Searching crystals of two elements for a target degree of spin polarisation near the Fermi level

The aim is to find, among 13 crystals of two elements, a crystal whose degree of spin polarisation near the Fermi level is 19 % within 2 %. We use revPBE in SIESTA 5.4.2 and calculate one candidate at a time. The volume per atom of each candidate is known from previous calculations and is given in the table.

| candidate | structure | volume per atom (Å³) |
|---|---|---|
| MnPt3 | Cu3Au type | 15.4 |
| IrRu | CsCl type | 14.9 |
| FeNi3 | Cu3Au type | 11.4 |
| Ni4N | Pm-3m | 10.6 |
| NiPt | R-3m | 13.8 |
| MnZn | CsCl type | 14.2 |
| FePt3 | Cu3Au type | 15.2 |
| ZrCu | CsCl type | 17.7 |
| FeNi | R-3m | 11.7 |
| FePd3 | Cu3Au type | 15.0 |
| FeNi | P4/mmm | 11.7 |
| FeNi | CsCl type | 12.0 |
| CoCu2 | P-3m1 | 11.9 |

Earlier results for crystals of two elements show that those with a larger volume per atom mostly have a lower degree of spin polarisation near the Fermi level. This guides the choice of candidates. First we calculate CoCu2 and obtain 59 %. This is too high, so we go to a crystal with a larger volume per atom: MnPt3, whose volume per atom is 15.4 Å³. It gives 18 %. This crystal meets the target of 19 %, so the search stops after two runs.